Using rev-vdW-DF2 in VASP, we will search for the pressure at which the minimum direct gap of B6PN5 (R32) comes to 1.82 eV, allowing a deviation of 0.01 eV. Keep in mind that runs can only be done at the following settings: 0, 1, 2 and 4 GPa.

To begin, a run at 1 GPa yields 1.89 eV.

This value is above the target, and one point alone does not show the direction to move. A second run at 4 GPa gives 1.82 eV. This result is close enough to the target of 1.82 eV, and the search stops here after two runs.